Crystals of space group P6_3/mmc: search for a prescribed mean nearest-neighbour distance

Among 15 crystals of space group P6_3/mmc, which one has a mean nearest-neighbour distance of 2.1396 Å, to within 0.0300 Å? Candidates are calculated one after the other with PBEsol in VASP 6.6.1. The table below gives the known mean atomic mass of every candidate.

| candidate | mean atomic mass (u) |
|---|---|
| InCoCu | 79 |
| Zn4Ga2O7 | 39 |
| Cr2AlB | 35 |
| CsAuO2 | 90 |
| InWN2 | 82 |
| Mg2HgPt | 111 |
| CoS | 45 |
| InGeP | 73 |
| SnTe | 123 |
| Mg4ScAlO7 | 22 |
| Nb2InC | 78 |
| Ga2Cu4O7 | 39 |
| YOs2 | 156 |
| Nb2Al3Ir | 76 |
| VMn2 | 54 |

In earlier results for crystals of space group P6_3/mmc, those with a higher mean atomic mass have mostly shown a larger mean nearest-neighbour distance. The search makes use of this relation when selecting candidates.

1. The search begins with InWN2. Its mean nearest-neighbour distance is calculated to be 2.2321 Å.
2. As the result is too high, a candidate with a lower mean atomic mass is taken next. For InGeP (73 u), the calculation gives 2.7333 Å.
3. For InGeP, the value departs from the target rather than approaching it. This indicates that other factors besides the mean atomic mass play a role. The search goes on. Since the result exceeds the target, the next candidate should have a lower mean atomic mass. Cr2AlB, at 35 u, is selected and yields 2.1509 Å.

This crystal meets the criterion, and no further candidates need to be examined.